**Crystals of space group I-4m2 with a prescribed maximum zone-centre phonon frequency without LO shift**

Among 9 crystals of space group I-4m2, one with a maximum zone-centre phonon frequency without LO shift of 328 cm⁻¹, within 30 cm⁻¹, is sought. Candidates are calculated one at a time with SevenNet-0 in SevenNet 0.13.0. The volume per atom of each candidate, known from earlier calculations, is listed below.

```
candidate  volume per atom (Å³)
HfVNiSi2                  14.58
GaIn2P3                   24.43
Ti2SiGeO8                 10.42
HfNiIrSi2                 14.67
In5As2P3                  27.49
CoNiCu2                   11.39
In2BAs2P                  22.08
ErAlP2O8                  10.74
Ga3Sb2P                   26.42
```

The choice is guided by earlier results for crystals of space group I-4m2, in which the maximum zone-centre phonon frequency without LO shift is mostly lower where the volume per atom is larger. For HfNiIrSi2, the first candidate, the maximum zone-centre phonon frequency without LO shift comes out as 525 cm⁻¹. Too high. Moving to a larger volume per atom, the next candidate is In2BAs2P (22.08 Å³), which gives 660 cm⁻¹. Contrary to the rule of thumb, In2BAs2P lies further from the target, which shows that the volume per atom does not decide alone. The search continues. Since the result is too high, In5As2P3 is taken next, with its larger volume per atom of 27.49 Å³. It gives 301 cm⁻¹. The crystal sought is thus found, its value meeting the target of 328 cm⁻¹ within the tolerance.